Screening crystals that contain scandium for a prescribed Debye temperature

A crystal with a Debye temperature of 592.63 K within 20.00 K is sought among 11 crystals that contain scandium. The calculations, performed one candidate at a time, employ PBE in VASP. The following table gives the volume per atom of the candidates, taken from previous calculations.

| candidate | structure | volume per atom (Å³) |
|---|---|---|
| ScAl2 | cubic Laves | 18.2 |
| ScCuSeO | Pmm2 | 16.4 |
| YScIn2N4 | Pmm2 | 13.1 |
| ScP | rock salt | 18.8 |
| Sc2AlN3 | P-3m1 | 10.5 |
| ScNiSb | half-Heusler | 19.1 |
| ScInN2 | Pmmn | 12.3 |
| ScGaAu2S4 | P-3m1 | 22.0 |
| ScTaO4 | I-4m2 | 13.5 |
| Sc2CdS4 | I-4 | 27.6 |
| Sc2Ti2O7 | Fd-3m | 11.0 |

The choice of the next candidate is informed by earlier results for crystals that contain scandium, in which the Debye temperature tends to be lower where the volume per atom is larger.

1. The initial candidate, ScCuSeO, returns a Debye temperature of 377.03 K.
2. With the result too low, Sc2Ti2O7 is selected for its smaller volume per atom (11.0 Å³). Its calculated value is 717.08 K.
3. A linear estimate from the two most recent results suggests a volume per atom of approximately 13.0 Å³. The nearest remaining candidate is YScIn2N4, with 13.1 Å³, which yields 516.41 K.
4. A straight line through the last two results places the target at a volume per atom of about 12.3 Å³. Among the remaining candidates, ScInN2 (12.3 Å³) comes closest and gives 581.14 K.

Its result meets the target of 592.63 K, so this is the crystal that was looked for.